Finding the pressure that gives Al2Ga2B3As7 (I-4m2) a wanted density

Calculations with PBEsol in VASP are used to determine the pressure at which the density of Al2Ga2B3As7 (I-4m2) comes to 5.124 g/cm³, within a tolerance of 0.040 g/cm³. For this question we are restricted to runs at 0, 2.5, 5 and 10 GPa.

A first calculation at 0 GPa returns 4.787 g/cm³. The result up to this point is too low. It is known that pressure raises the density, so the setting has to be shifted accordingly, and with 2.5 GPa the calculation gives 4.912 g/cm³.

A linear estimate from the last two runs places the target at roughly 6.7 GPa, so the next run is at the nearest available setting, 5 GPa. It gives 5.028 g/cm³. That step was in the right direction but too small, and a run further along at 10 GPa yields 5.238 g/cm³. In the end, no setting qualifies. The target of 5.124 g/cm³ falls between the results for the adjacent settings 5 GPa and 10 GPa, and both lie outside the tolerance. The closest result belongs to 5 GPa, namely 5.028 g/cm³, and linear interpolation between the two indicates that the target would be met at about 7.3 GPa.